For Ba2HfTiO6 (Pmm2), I want to know at which shear strain between [100] and [010] the minimum direct gap equals 4.131 eV to within 0.007 eV. I run the unnamed code with HSE06 at a series of settings to find out. The crystal structures used here had already been relaxed with PBE before I ran these calculations. I can only run calculations at the following settings: 0, +1.5, +3 and +4.5 %.

At 0 % I get 4.268 eV.

Since the first value, taken at one end of the available settings, was too high, the remaining candidates all lie on a single side. Next comes +1.5 %, and it gives 4.242 eV.

The last step went the right way but not far enough, so I moved on to +3 %, which gives 4.191 eV.

From a straight line through the two most recent points, the target should be near +4.8 %. Running at +4.5 %, the closest available setting, gives 4.126 eV.

This result lies within the tolerance, and I ended the search at this point.